Here's a search for the biaxial strain in the (10-10) plane at which SiC (P3m1) has a volume per atom of 10.638 Å³ (tolerance 0.010 Å³). All runs are SevenNet-0, done in SevenNet. Keep in mind that runs are only possible at -0.5, 0, +0.5 and +1 %, so the answer has to be one of those settings.

At 0 %, the first calculation comes out at 10.496 Å³. The current value is too low, and stretching a crystal usually gives it more volume. That makes +1 % the sensible next step. It gave 10.642 Å³. That sits within the tolerance of the target, so no further runs are needed. Total: two runs. Between the calculated settings, interpolation puts exactly 10.638 Å³ at around +0.973 %.